**Finding the share of N replaced by P that gives GaN (rock salt) a target density of states near the Fermi level**

We search for the share of N replaced by P that sets the density of states near the Fermi level of GaN (rock salt) to 0.273 states/eV per atom within 0.009 states/eV per atom. Each run uses r2SCAN in the unnamed plane-wave code. Calculations are available only at 25, 50, 75 and 100 %.

The initial setting is 75 %. It yields 0.425 states/eV per atom.

The result lies above the target. A second run at 50 % is needed to find the direction. It yields 0.366 states/eV per atom.

We draw a straight line through the last two results. It reaches the target at about 11 %. At 25 %, the nearest option, we obtain 0.276 states/eV per atom.

The target, 0.273 states/eV per atom, is thus met within the tolerance. In total the search took three runs.